Here's a search through 9 crystals with the rock-salt structure that contain phosphorus for a density of 5.099 g/cm³ (tolerance 0.100 g/cm³). Each density is a PET-MAD-S 1.6 calculation in UPET, done one candidate at a time.

For each candidate, the mean atomic mass is already available:

```
candidate  mean atomic mass (u)
ScP                       37.97
GaP                       50.35
YP                        59.94
LaP                       84.94
NbP                       61.94
BP                        20.89
MoP                       63.46
SnP                       74.84
AlP                       28.98
```

Earlier results for crystals with the rock-salt structure that contain phosphorus show that a higher mean atomic mass mostly goes with a higher density, so that's a useful guide for picking the next candidate.

The first candidate is NbP, and its density comes out at 6.295 g/cm³. Since the result is above the target, I picked a crystal with a lower mean atomic mass, GaP with 50.35 u, and got 5.009 g/cm³. It's within the tolerance, so this is the one. Total: two runs.